At which strain along [100] under uniaxial stress does the mean nearest-neighbour distance of Nb3N5 (Cmcm) reach 2.0065 Å, within 0.0006 Å? This is determined by calculations with CHGNet 0.3.0 in the chgnet package. No settings other than 0, +1.2, +2.4 and +3.6 % were considered in the calculations.

A first run is made at 0 %. It gives 1.9936 Å. The next run used +1.2 %, which gave 1.9977 Å. This setting was chosen on the side indicated by physics, since stretching a crystal usually moves its atoms apart and the preceding value was too low. The last two runs, joined by a straight line, place the target at about +3.8 %. At +3.6 %, the nearest setting available, 2.0065 Å is obtained. This value lies within the tolerance, so the search was concluded after three runs.